At which biaxial strain in the (110) plane does the mean nearest-neighbour distance of SrHfO3 (P4/mbm) reach 2.131 Å, within 0.003 Å? PET-OMAD-S calculations in UPET are used to find out. Runs are available only at -4.5, -3, -1.5 and 0 %.

The search starts at 0 %, where the value is 2.173 Å. Because stretching a crystal usually moves its atoms apart, a value that is too high calls for a move toward -1.5 %. That run gives 2.152 Å. A linear estimate from the last two runs puts the target near -3.0 %. The closest setting available is -3 %, and it yields 2.131 Å. The search is complete after three runs, since this value is within the tolerance.